## Target band gap for AuBr (P4_2/ncm): search over number of layers

At which number of layers does the band gap of AuBr (P4_2/ncm) reach 1.918 eV, within 0.020 eV? We answer this with r2SCAN+D3(BJ) calculations in the unnamed plane-wave code. The available runs cover 1, 2, 3 and 5 layers and no other settings.

At 2 layers, the first result is 2.065 eV. This is too high, and one run does not show which way to go. A second run at 1 layer gives 2.345 eV. Wrong direction: the next run goes to 5 layers, on the opposite side, and yields 1.925 eV. The target is reached at 5 layers, where the value is 1.925 eV.